### Finding the strain along [111] under uniaxial stress for a set volume per atom in TaC (rock salt)

The search varies the strain along [111] under uniaxial stress until the volume per atom of TaC (rock salt) matches 10.823 Å³ within 0.007 Å³, using PBEsol in ABINIT 10.8.3. Only the settings -3, -2, -1 and 0 % are available for this search.

The search begins at 0 %, which yields 10.956 Å³. The value so far is too high. Since stretching a crystal usually gives it more volume, the search moves to -2 %, which gives 10.865 Å³.

The last two runs, joined by a straight line, point to about -2.9 %. The search takes -3 %, the nearest available, and obtains 10.819 Å³. This meets the target of 10.823 Å³ within the tolerance, so no further run follows.

The table that follows collects the runs described above in chronological order.

```
strain (%)  volume per atom (Å³)
0                         10.956
-2                        10.865
-3                        10.819
```